This search looks among 12 crystals that contain tantalum for a density of states near the Fermi level of 0.938 states/eV per atom within 0.030 states/eV per atom. Candidates are taken one by one, and each is calculated with PBE in GPAW.

From earlier calculations we already know the mean nearest-neighbour distance of every candidate, as the following table shows.

```
candidate,mean nearest-neighbour distance (Å)
TaNb2Si6 (C222),2.5869
TaN (wurtzite),1.9811
TaNiSi (half-Heusler),2.4555
TaSi2C3 (P3m1),1.9506
TaAlCo2 (P4/mmm),2.5314
TaNb2CN2 (P3m1),2.2298
ScTi4Ta (F-43m),2.8456
TaGe (I4_1md),2.6282
TaCu (P4/nmm),2.6672
TaW (R-3m),2.7981
Ta2NbV2C5 (Imm2),2.1468
HfTaNbC3 (I4mm),2.2411
```

Among crystals that contain tantalum, a larger mean nearest-neighbour distance has mostly gone with a higher density of states near the Fermi level in earlier results. This guides which candidate to try next.

We start with TaN, which gives 0.214 states/eV per atom.

This is too low, so we move to a crystal with a larger mean nearest-neighbour distance: TaAlCo2, with 2.5314 Å. It gives 0.734 states/eV per atom.

From a straight line through the two most recent results, the target corresponds to a mean nearest-neighbour distance of about 2.7473 Å. The closest remaining crystal is TaW (2.7981 Å), with a result of 0.946 states/eV per atom.

That is within the tolerance, so the search ends with this crystal.